## Matching of a target formation energy within a set of crystals of three elements

Calculations with MACE-MPA-0 in MACE 0.3.16 are used to find, among 10 crystals of three elements, a crystal whose formation energy equals -1.2144 eV/atom to within 0.1000 eV/atom. Only one candidate is calculated at a time.

The mean nearest-neighbour distance of each candidate, known from earlier calculations, is listed in the following table.

| candidate | mean nearest-neighbour distance (Å) |
|---|---|
| HfTaO4 (Cmmm) | 2.06 |
| ZnSnO2 (R3m) | 2.09 |
| WMo2N3 (P-3m1) | 2.17 |
| K4ZnP2 (R-3m) | 2.82 |
| Zr3SiO8 (Pmm2) | 1.92 |
| Ni3PtGe4 (R3) | 2.49 |
| HfTiS4 (R-3m) | 2.51 |
| RuSbS (P2_1/c) | 2.44 |
| Zr3Si3N8 (R3) | 1.81 |
| Mn12Si3Ge (Pm-3m) | 2.42 |

Earlier results for crystals of three elements show that those with a larger mean nearest-neighbour distance mostly have a higher formation energy. This was used to guide the choice of candidates.

The search is started with Zr3SiO8, which gives -3.1359 eV/atom. As the value falls short of the target, a candidate with a larger mean nearest-neighbour distance is chosen, namely Mn12Si3Ge (2.42 Å), which yields -0.2628 eV/atom. From a linear estimate, a mean nearest-neighbour distance of about 2.25 Å is expected to give the target. The calculation is therefore performed for WMo2N3 (2.17 Å), the closest remaining candidate, giving -0.3370 eV/atom. As the value exceeds the target, a candidate with a smaller mean nearest-neighbour distance is chosen, namely HfTaO4 (2.06 Å), which yields -3.1916 eV/atom. A straight line through the last two results places the target at a mean nearest-neighbour distance of about 2.14 Å. Of the remaining candidates, ZnSnO2 (2.09 Å) comes closest and gives -1.2539 eV/atom. This crystal is thus the one sought, and no further candidates were calculated. In total, five runs were made.